We look for a crystal with a minimum optical phonon frequency of 36.6 cm⁻¹, give or take 8.0 cm⁻¹, among 12 crystals of three elements. The calculations use HSE06 in VASP and are done for one candidate at a time.

From earlier calculations we already know the bulk modulus of every candidate. These values are collected in the following table.

```
candidate     structure  bulk modulus (GPa)
B2AsP             P-4m2               159.0
HfIrSb     half-Heusler               176.3
NaBeBi         P6_3/mmc                32.4
TaIrGe     half-Heusler               220.6
TaIrSi     half-Heusler               237.3
TaIrSn     half-Heusler               204.3
TiIrSb     half-Heusler               173.0
CsZnP             P-6m2                35.9
ZrIrSb     half-Heusler               169.4
B2PN              P-4m2               241.4
NbRuP      half-Heusler               226.9
NbRuBi     half-Heusler               175.3
```

For crystals of three elements, earlier results suggest that the minimum optical phonon frequency tends to be higher when the bulk modulus is higher. We let this guide the search.

A calculation for TiIrSb comes first and yields 199.7 cm⁻¹.

This is too high, so we turn to a crystal with a lower bulk modulus: CsZnP, with 35.9 GPa. It gives 65.4 cm⁻¹.

We are above the target, so we move to NaBeBi, with a lower bulk modulus of 32.4 GPa. Its result is 36.6 cm⁻¹.

Since this crystal meets the target, the search is finished after three runs.